This search looks for the share of Ir replaced by Ag at which the density of states near the Fermi level of YIr (CsCl type) equals 0.45 states/eV per atom, to within 0.02 states/eV per atom. All runs are done with PBEsol in Quantum ESPRESSO. A run can be set up at 0, 33.3, 66.7 and 100 %, but not at any other setting.

The search starts at 66.7 %. The result is 0.64 states/eV per atom. That is too high. One run does not show which way to go, so a second run is made at 0 %. It gives 0.40 states/eV per atom. Between 0 % and 66.7 % the value passes the target. A run at 33.3 % in that range gives 0.46 states/eV per atom. At 33.3 % the 0.45 states/eV per atom target is reached, with 0.46 states/eV per atom. That took three runs. An interpolation between the runs puts exactly 0.45 states/eV per atom at about 27.7 %.